At which biaxial strain in the (001) plane does the density of Ba2SnPbO6 (P4/mmm) come to 7.40 g/cm³, within 0.01 g/cm³? We determine this with SevenNet-l3i5 in SevenNet. Calculations are possible at -1, -0.5, 0, +0.5 and +1 % and at no intermediate or further settings.

Our first run uses +0.5 % and returns 7.34 g/cm³. The current result is too low. It is known that stretching a crystal usually lowers its density. The search accordingly steps to -0.5 %, where the value becomes 7.45 g/cm³. A linear estimate from the last two runs places the target near -0.05 %. We run at 0 %, the closest setting available, and obtain 7.40 g/cm³. With this value inside the tolerance, no further run is needed.